### Fe2CoPd (P4/mmm): finding the shear strain between [100] and [001] that gives a wanted mean nearest-neighbour distance

We looked for the shear strain between [100] and [001] at which the mean nearest-neighbour distance of Fe2CoPd (P4/mmm) comes to 2.52 Å, allowing a tolerance of 0.01 Å. Each run used PBEsol in VASP. Bear in mind that we can only look at 0, +1.5, +3 and +4.5 %, since those are the settings for which runs can be done here.

Starting from +1.5 %, the first result is 2.54 Å. The value is above the target. With only one point the direction is not yet known, so we tried +4.5 % next and got 2.50 Å. A straight-line estimate through the last two runs lands at about +3.0 %. Since +3 % is the nearest available setting, that was run next, giving 2.52 Å. That is close enough to the target of 2.52 Å, and the search ends.